### Search for a target effective hole mass among crystals that contain gallium

Calculations with PBEsol in VASP are used to identify, among 8 crystals that contain gallium, a crystal with an effective hole mass of 0.7 mₑ, within 0.1 mₑ. Candidates are taken one at a time. The band gap of each candidate, known from earlier calculations, is listed in the following table.

```
candidate,structure,band gap (eV)
SrLaGaO4,I4mm,3.26
Al3GaSb4,P-4m2,0.78
AlGa3P4,P-43m,1.48
YAl6GaN8,Pm,2.75
AlGaIn5BP8,Pm,0.45
Al5GaSb5As,Pm,0.38
Al2GaBP2N2,Pm,0.77
GaB3As4,P-43m,0.40
```

Earlier results for crystals that contain gallium show that a larger band gap mostly goes with a larger effective hole mass. This tendency guided the choice of candidates.

The first calculation, for Al5GaSb5As, yields an effective hole mass of 0.1 mₑ.

The value falls short of the target. The next candidate therefore has a larger band gap: Al3GaSb4, at 0.78 eV, which gives 0.1 mₑ.

This result is too low, so a crystal with a larger band gap is taken next: AlGa3P4, with 1.48 eV. It gives 0.2 mₑ.

To raise the result, a candidate with a larger band gap is selected: YAl6GaN8 (2.75 eV), giving 3.1 mₑ.

Within the set of candidates, the search produced no match. According to the results and the rule governing the search, a band gap between 1.48 eV and 2.75 eV would be required. No untried candidate has a value in this interval. The result closest to it was 0.2 mₑ, for AlGa3P4.